# Candidates among crystals that contain lead for a chosen volume per atom

Which of 8 crystals that contain lead has a volume per atom of 10.413 Å³, to within 0.600 Å³? Each candidate is calculated in turn with PBE in GPAW.

The mean atomic mass of each candidate is already known and is listed below.

| candidate | mean atomic mass (u) |
|---|---|
| CaPbSe2 (P4/mmm) | 101.3 |
| Cd2Pb2Se3S (Pm) | 113.5 |
| GePb3O8 (Immm) | 68.5 |
| AlPb2BiO6 (Fm-3m) | 74.6 |
| AlCuPbAs2 (Pmmm) | 89.5 |
| HfAl2PbO6 (P4/mmm) | 53.6 |
| SiGe2SnPb8 (I4/mmm) | 162.5 |
| ScPb2SbO6 (Imm2) | 67.7 |

Among crystals that contain lead, a higher mean atomic mass has mostly gone with a larger volume per atom in earlier results. The search uses this to pick the next candidate. The first candidate is ScPb2SbO6, with a volume per atom of 13.929 Å³. Too high, so HfAl2PbO6 is chosen next for its lower mean atomic mass of 53.6 u. Its result is 10.466 Å³. This is the crystal being sought, so the search ends here.